Which of 10 crystals that contain titanium has an effective hole mass of 0.697 mₑ, within 0.040 mₑ? I calculate the effective hole mass with PBE+D3(BJ) in GPAW 26.7.0, one candidate at a time.

From earlier calculations I already know the band gap of every candidate:

| candidate | structure | band gap (eV) |
|---|---|---|
| Hf2TiS6 | C2/m | 0.3 |
| TiPbI6 | R3 | 0.8 |
| Ti3Br5ClF6 | C2 | 0.6 |
| ZrTiI2N2 | Pmm2 | 0.4 |
| Hf2TiSnS8 | Cm | 0.3 |
| Ti2CO2 | I-4m2 | 0.9 |
| TiPbI3Cl3 | P3 | 1.2 |
| TiAsCl | P3m1 | 0.5 |
| ZrHf2TiS8 | C2/m | 0.3 |
| TiPBr | P3m1 | 1.1 |

Earlier results for crystals that contain titanium show that those with a larger band gap mostly have a larger effective hole mass. I use this to choose the next candidate.

The first candidate is TiPbI3Cl3, and its effective hole mass comes out as 1.556 mₑ.

Since the value is too high, I move to TiPbI6, whose band gap is smaller at 0.8 eV. The result is 0.692 mₑ.

So this crystal is the one I wanted, and I stop here.